Minimum direct gap among crystals of four elements

The candidates are 13 crystals of four elements. The goal is a minimum direct gap of 2.7 eV, within 0.1 eV. We calculate the minimum direct gap of one candidate after another, with BLYP in VASP. All structures had been relaxed with PBEsol first. That is a different method from the one used here.

Known values of the mean atomic mass for all candidates:

```
candidate,mean atomic mass (u)
Zn2Al3InO8 (R-3m),32.47
LuYZr2O7 (Imma),50.76
BaSrZr2O6 (R3m),50.34
LuZr2AlO7 (Imma),45.13
YZnGaO4 (R3m),41.14
TiZnGaIr (F-43m),93.80
ZrSnPb2O6 (Pmm2),72.03
K2TlSbBr6 (Fm-3m),88.38
Ba2ZrTiO6 (P4mm),50.97
Ba8Bi4H2O (I4/mmm),130.17
KYPdO3 (Imm2),47.07
K2GaTlBr6 (Fm-3m),83.17
ZrHfSi2O8 (Pmm2),37.82
```

For crystals of four elements, those with a higher mean atomic mass mostly have a smaller minimum direct gap. This guides the choice. Ba2ZrTiO6 is calculated first. Its minimum direct gap is 2.5 eV. Below the target. The next candidate, LuZr2AlO7, has a lower mean atomic mass of 45.13 u. It gives 1.3 eV. This is further from the target, not closer. So the mean atomic mass is not the only factor. We go on with the search after LuZr2AlO7. Since the result is too low, the next candidate has a lower mean atomic mass. This is Zn2Al3InO8, with 32.47 u. Its result: 3.2 eV. From the last two results, a straight line points to a mean atomic mass near 35.80 u. ZrHfSi2O8 is nearest among the rest, at 37.82 u. It gives 3.3 eV. ZrHfSi2O8 went the wrong way, against the rule of thumb. The mean atomic mass alone does not decide the result. We continue. To bring the value down, YZnGaO4 is chosen for its higher mean atomic mass of 41.14 u. It yields 2.7 eV. So this is the crystal we wanted. It meets 2.7 eV.